The goal is an effective hole mass of 0.8 mₑ, within 0.1 mₑ, found among 9 crystals of two elements. The effective hole mass of each candidate is calculated in turn with rSCAN in GPAW. Relaxation of the structures was done separately, with PBEsol.

Here is the minimum direct gap of each candidate, from earlier calculations.

```json
[
  {"candidate": "Lu2O3", "structure": "R-3c", "minimum direct gap (eV)": 4.60},
  {"candidate": "SiGe", "structure": "P3m1", "minimum direct gap (eV)": 0.84},
  {"candidate": "Al2O3", "structure": "R-3c", "minimum direct gap (eV)": 7.01},
  {"candidate": "HfO2", "structure": "Pca2_1", "minimum direct gap (eV)": 5.16},
  {"candidate": "Ga2O3", "structure": "R-3c", "minimum direct gap (eV)": 3.63},
  {"candidate": "Al2S3", "structure": "R-3c", "minimum direct gap (eV)": 3.17},
  {"candidate": "Ga2S3", "structure": "R-3c", "minimum direct gap (eV)": 1.30},
  {"candidate": "CdSe", "structure": "zinc blende", "minimum direct gap (eV)": 1.03},
  {"candidate": "In2S3", "structure": "R-3c", "minimum direct gap (eV)": 1.32}
]
```

For crystals of two elements, the minimum direct gap and the effective hole mass have mostly risen together in earlier results. So we pick candidates with that in mind. First up is Ga2O3, with an effective hole mass of 1.4 mₑ. The result is too high. We move to In2S3, whose minimum direct gap is smaller at 1.32 eV, and get 0.7 mₑ. This crystal meets the target, and we stop.